Lattice parameter a of NbN (NiAs type) as a function of share of Nb replaced by Ta

I ran PET-OMat-S in UPET to find the share of Nb replaced by Ta at which NbN (NiAs type) reaches a lattice parameter a of 2.996 Å. The tolerance was 0.001 Å. At the moment the only settings I can compute are 0, 16.7, 50, 83.3 and 100 %.

I started at 16.7 %. That gives 2.991 Å.

That is too low. One run doesn't show which way to go, so I made a second one at 83.3 %. It gives 2.973 Å.

That step went the wrong way. So I tried 0 %, on the other side. It gives 2.995 Å.

That is within the tolerance, so the search stops here.